Calculations with PBE+D3(BJ) in VASP 6.6.1 determine the pressure at which the density of P (Cmce) comes to 3.008 g/cm³, within 0.010 g/cm³. Runs are available only at 0, 0.5, 1 and 2 GPa.

A first calculation at 0 GPa yields 2.913 g/cm³.

So far the value was too low. The next setting, 1 GPa, lies on the side indicated by the fact that pressure raises the density. Its result was 3.015 g/cm³.

This lies within the tolerance of the target, so the search ends.

Exactly 3.008 g/cm³ would follow at about 0.931 GPa, by interpolation between the runs.